I tried to determine the biaxial strain in the (0001) plane at which Ga2InN3 (P3m1) reaches a density of 6.459 g/cm³, allowing a deviation of 0.010 g/cm³. All runs were done with PBEsol in VASP. Only 0, +1, +2 and +3 % could be used as settings in my runs.

I began with a run at +2 %, which gave 6.277 g/cm³.

The value so far was too low. Since stretching a crystal usually lowers its density, I moved to 0 %, which gave 6.458 g/cm³. The result is within the tolerance, which ended the search after two runs.